Matching a wanted band gap within crystals of 5 elements: a computational search

Using the unnamed code with PBEsol, we calculate the band gap of 11 crystals of 5 elements, one at a time, until one reaches 2.22 eV within 0.09 eV.

For each candidate, the formation energy is already known from earlier calculations:

```
candidate              formation energy (eV/atom)
Al2GaInBN5 (R3m)                            -0.65
CsRbK2Nb4O12 (I4/mmm)                       -2.51
Li2YSbTe2Se2 (P2/m)                         -0.98
BaSrZn2S2O2 (Amm2)                          -1.85
ZrHfTiAlN (Amm2)                            -1.04
BaAlBO3F2 (P-62c)                           -3.22
Li4Hg2SiGeO8 (Pm)                           -1.81
Cs2GePbI4Br2 (I4/mmm)                       -1.17
Ni2PdPtSi3Ge (Pm)                           -0.58
ZnAg2SiSe2S2 (C2)                           -0.40
MgZnGeSnO6 (R3)                             -1.90
```

Since earlier results for crystals of 5 elements mostly pair a higher formation energy with a smaller band gap, we choose candidates accordingly. Our first calculation, for Al2GaInBN5, yields 1.09 eV. Since the value falls short, we try Cs2GePbI4Br2, whose formation energy is lower at -1.17 eV/atom. It gives 0.72 eV. The result for Cs2GePbI4Br2 breaks the rule of thumb, a reminder that the formation energy is not the only factor. The search continues. Since the value falls short, we try MgZnGeSnO6, whose formation energy is lower at -1.90 eV/atom. It gives 2.35 eV. By a linear estimate the target lies at a formation energy of about -1.84 eV/atom. BaSrZn2S2O2 (-1.85 eV/atom) is the nearest candidate left and gives 2.25 eV. That matches the target of 2.22 eV, so this is the crystal sought.